Search over strain along [100] under uniaxial stress for a target volume per atom of GaCuTe2 (I-42d)

Using UPET with PET-OMat-S, I looked for the strain along [100] under uniaxial stress at which the volume per atom of GaCuTe2 (I-42d) came to 28.461 Å³, allowing a deviation of 0.020 Å³. Only the settings -1.5, 0, +1.5 and +3 % were available for runs, so I could not check anything in between.

My first run was at 0 %. It gave 28.206 Å³. The result so far was too low, and stretching a crystal usually gives it more volume. That pointed to +1.5 % as the next setting, which gave 28.334 Å³. From a linear estimate based on the last two runs, the target lay at about +3.0 %. I used +3 %, the nearest setting available, and got 28.463 Å³. Since that was close enough to 28.461 Å³, no further runs were needed.